We ask at which thickness of a film with (110) faces the density of states near the Fermi level of Mo (bcc) reaches 0.780 states/eV per atom, within 0.006 states/eV per atom, and answer with PBEsol calculations in VASP 6.6.1. Before these calculations, we relax the crystal structures with PBE. The answer has to come from a fixed set of settings, because runs are possible only at 6.7, 11.2, 15.7 and 20.1 Å.

We start with 6.7 Å and obtain 1.030 states/eV per atom. Our first choice is the setting at one end of the range, and the result is too high. Only one side is left to search. We continue with 15.7 Å, which gives 0.791 states/eV per atom. The direction is right and the step too short, so we continue to 20.1 Å and obtain 0.777 states/eV per atom. We are now within the tolerance, so no further run is needed. The search takes three runs in total.

Here are all the runs from this section, in the order we carried them out.

```
thickness (Å)	DOS within 0.2 eV of the Fermi level (states/eV per atom)
6.7	1.030
15.7	0.791
20.1	0.777
```